I wanted to find the pressure at which CoNiRuSi6 (Imm2) had a density of 5.63 g/cm³, to within 0.02 g/cm³, and ran PBE calculations in CP2K to find it. Runs were possible at 0, 4, 8 and 16 GPa and at no other settings.

At 4 GPa, the first result was 5.32 g/cm³.

With the result too low, I used the fact that pressure raises the density to pick the side of the next step. 16 GPa gave 5.63 g/cm³. At 16 GPa the result was 5.63 g/cm³, which met the target of 5.63 g/cm³. That made two runs altogether.